The following runs, performed with r2SCAN in the unnamed code, seek the biaxial strain in the (001) plane that brings the minimum direct gap of SiO2 (rutile) to 6.197 eV, with a tolerance of 0.030 eV. Calculations are available only at the following settings: -2, -1, 0, +1 and +2 %.

The first run, at 0 %, gives 6.512 eV.

The value is too high, and one run alone does not indicate how the setting should change. A second calculation at +1 % yields 6.344 eV.

Linear estimation from the two latest results suggests a setting of about +1.9 %. The nearest one available, +2 %, returns 6.190 eV.

The result is within the tolerance, so no further run is needed. In total, three runs were made.